## Finding the strain along [010] under uniaxial stress at which ZrTi3Si8 (Amm2) reaches a set mean nearest-neighbour distance

This search concerns ZrTi3Si8 (Amm2): which strain along [010] under uniaxial stress gives a mean nearest-neighbour distance of 2.5032 Å, within 0.0007 Å? Each run is a PBEsol calculation in Quantum ESPRESSO. The settings available for the runs are -0.8, 0, +0.8 and +1.6 %, and no others.

At 0 %, the first result is 2.4984 Å. So far the result is too low. We know that stretching a crystal usually moves its atoms apart, so the next run uses +0.8 %. It gives 2.5028 Å. This is within the tolerance, so the search ends here.